# Selecting from crystals that contain platinum by maximum atomic spin moment

The task is to find, among 14 crystals that contain platinum, one whose maximum atomic spin moment is 3.76 μB within 0.10 μB. Calculations use optB86b-vdW in VASP 6.6.1, one crystal at a time. The table lists the mean nearest-neighbour distance of every candidate, taken from earlier calculations.

```
candidate           mean nearest-neighbour distance (Å)
MnFePt6 (P4/mmm)                                  2.744
Fe2PdPt (P4/mmm)                                  2.665
FeCo2Pt (P2/m)                                    2.574
FeNiPt2 (P4/mmm)                                  2.650
Fe3CoNi5Pt3 (Pmm2)                                2.536
MnNiPdPt (Pmmm)                                   2.652
CoNiPdPt (Pmmm)                                   2.615
Mn3Pt (Cu3Au type)                                2.556
FeNiPdPt (Pmmm)                                   2.638
Co3Pt (Cu3Au type)                                2.566
Mn2CoPt (P4/mmm)                                  2.546
Ni3Pt (Cu3Au type)                                2.565
FeNiPt (P3m1)                                     2.528
MnCo5Pt2 (I4/mmm)                                 2.572
```

Among crystals that contain platinum, a larger mean nearest-neighbour distance has mostly gone with a larger maximum atomic spin moment in earlier results, and the choice follows this.

1. The search starts with FeCo2Pt, which gives 2.68 μB.
2. To bring the value up, FeNiPdPt follows, whose mean nearest-neighbour distance of 2.638 Å is larger. Result: 3.12 μB.
3. A linear estimate gives a mean nearest-neighbour distance of about 2.731 Å. The closest remaining candidate is MnFePt6, at 2.744 Å, with 3.74 μB.

The match to 3.76 μB identifies this crystal as the one sought. Three runs were made in all.